Question: at which strain along [0001] under uniaxial stress does the maximum zone-centre phonon frequency without LO shift of CaBe2As2 (P-3m1) reach 481.2 cm⁻¹, within 1.0 cm⁻¹? Answered by calculations with PBEsol in GPAW 26.7.0. Restriction: the setting is limited to -2, -1, 0, +1 and +2 %.

First result, at +1 %, is 462.9 cm⁻¹.

The result falls short of the target. To find the direction, a second run is made at +2 %, giving 456.3 cm⁻¹.

The linear estimate is about -1.8 %, and the nearest setting available is -2 %. It gives 480.9 cm⁻¹.

The target is 481.2 cm⁻¹, and this result is within the tolerance. Total: three runs.

The runs, in order of execution:

```
strain (%)  max. phonon at Γ, no LO shift (cm⁻¹)
1                                          462.9
2                                          456.3
-2                                         480.9
```